Which of 10 crystals of 5 elements has a formation energy of -0.53 eV/atom, within 0.09 eV/atom? Candidates are calculated one after another with PBE in CP2K 2026.2.

The table below lists the mean nearest-neighbour distance of every candidate, as obtained in earlier calculations.

| candidate | structure | mean nearest-neighbour distance (Å) |
|---|---|---|
| ScZnCdCuS4 | I-4 | 2.3896 |
| ScBiSb2Te4Se2 | Pm | 2.8680 |
| Al3In3Sb2As2P2 | Cm | 2.5290 |
| BaSrWMoO6 | P4/mmm | 2.1732 |
| Al2In2Sb2PN | P3m1 | 2.3521 |
| Co2Ni4PtIrSi8 | Pm | 2.3162 |
| CaTi2PbSeO5 | Amm2 | 2.0488 |
| BaSrSnPbO6 | I-4 | 2.2363 |
| Hf3SnTeSe2S5 | Cm | 2.5976 |
| HfTa2NbGa2Co6 | P3m1 | 2.5139 |

In choosing among the candidates, use is made of the observation that, for crystals of 5 elements, a larger mean nearest-neighbour distance mostly goes with a higher formation energy. The first candidate is Hf3SnTeSe2S5, with a formation energy of -1.14 eV/atom. Too low. A larger mean nearest-neighbour distance is chosen next, that of ScBiSb2Te4Se2 (2.8680 Å), which yields -0.49 eV/atom. The target of -0.53 eV/atom is met by ScBiSb2Te4Se2 at -0.49 eV/atom after two runs.